# Screening crystals that contain gallium by effective electron mass

To find which of 12 crystals that contain gallium comes within 0.020 mₑ of an effective electron mass of 0.103 mₑ, I ran HLE17 in VASP 6.6.1 for one candidate at a time. The crystal structures had been relaxed with r2SCAN before these calculations.

The band gap for each candidate, from earlier calculations:

| candidate | structure | band gap (eV) |
|---|---|---|
| Al2GaBiAs2 | I-4m2 | 0.4 |
| Mg2GaCuSe4 | I-42m | 1.8 |
| Ga2CuAuS4 | I-4 | 1.2 |
| Al3Ga2As3P2 | R3m | 1.7 |
| AlGaAg2S4 | I-4 | 2.6 |
| Ga6AsN5 | P31m | 1.4 |
| K2GaInS4 | I-4 | 2.9 |
| AlGa2In2P5 | R3m | 1.3 |
| GaInAu2S4 | I-4 | 0.5 |
| Na2GaInS4 | I-4 | 3.0 |
| Li2GaInS4 | I-4 | 3.3 |
| Mg2GaAgSe4 | I-42m | 2.3 |

For crystals that contain gallium, earlier results show a larger effective electron mass mostly in those with a larger band gap. The search follows this.

Na2GaInS4 comes first. The calculation gives 0.446 mₑ.

The result is above the target, so I took Ga2CuAuS4, with a smaller band gap of 1.2 eV. It gives 0.185 mₑ.

A straight line through the last two results puts the target at a band gap of about 0.6 eV. Of those left, GaInAu2S4 comes nearest (0.5 eV), and it gives 0.106 mₑ.

That meets the target of 0.103 mₑ, and the search stops after three runs.